We wanted to find the pressure at which the lattice parameter c of LiInPI (R3m) came to 20.166 Å, within 0.030 Å, and answered this with PBEsol calculations in GPAW. Only 0, 0.5, 1 and 2 GPa were open to calculation, so the answer had to be chosen from among these values.

A first run was made at 0 GPa. It gave 20.509 Å. The result so far was too high. Since pressure usually shortens the lattice parameters, the next run used 0.5 GPa, which gave 20.329 Å. Drawing a straight line through the last two results, we estimated the target at about 0.95 GPa. We ran at 1 GPa, the nearest available setting, and obtained 20.174 Å. This was within the tolerance of the target, and the search ended after three runs.